The aim here is to find the biaxial strain in the (001) plane for which TiRh (P4/mmm) has a density of 8.245 g/cm³, to within 0.005 g/cm³. Calculations were carried out with GPAW at the PW91 level. Runs are available at 0, +1.2, +2.4 and +3.6 % and at no other settings.

We began at 0 %, which yields 8.335 g/cm³. The current value is too high. As stretching a crystal usually lowers its density, the appropriate next setting is +1.2 %, and this yields 8.285 g/cm³. A straight line through the last two runs reaches the target at about +2.2 %. The nearest available setting is +2.4 %, which gives 8.260 g/cm³. A linear estimate based on the last two points places the target near +3.1 %. We therefore ran at +3.6 %, the closest setting available, and obtained 8.242 g/cm³. This meets the target within the tolerance, and the search is therefore complete.